This workflow looks for the biaxial strain in the (100) plane that brings the volume per atom of AlGa4InP6 (Cm) to 21.434 Å³, with a tolerance of 0.020 Å³. The calculations use PET-OMAD-S in UPET 0.3.1. Calculations are possible at 0, +0.5, +1 and +1.5 %. Settings in between these values are not covered.

A first run is made at +0.5 %. It gives 21.138 Å³. The next setting follows from the fact that stretching a crystal usually gives it more volume. Since the value so far is too low, the run is made at +1.5 %, and the result is 21.423 Å³. That is close enough to the target of 21.434 Å³, and the search stops after two runs.